The question here is which of 10 crystals of space group I-42d has a cohesive energy of 3.300 eV/atom, within 0.050 eV/atom, with the cohesive energy calculated for one candidate at a time at the r2SCAN level in VASP 6.6.1.

The table below gives the mean atomic mass of each candidate, which is known beforehand.

\begin{tabular}{lr}
\hline
candidate & mean atomic mass (u) \\
\hline
AgAsN2 & 53 \\
LiAlS2 & 25 \\
LiBS2 & 20 \\
CuBS2 & 35 \\
CuPN2 & 31 \\
NaPN2 & 20 \\
SnS2 & 61 \\
LiAlO2 & 16 \\
SnSe2 & 92 \\
AgPN2 & 42 \\
\hline
\end{tabular}

Earlier results for crystals of space group I-42d point to a common trend: where the mean atomic mass is higher, the cohesive energy is mostly lower. This relation guided the choice of candidates.

LiAlS2 is taken as the first candidate and yields 4.248 eV/atom. The value lies above the target, which points to a candidate whose mean atomic mass is higher. For AgAsN2, with 53 u, the result is 3.314 eV/atom. This value matches the target of 3.300 eV/atom within the tolerance, so this crystal is the one sought.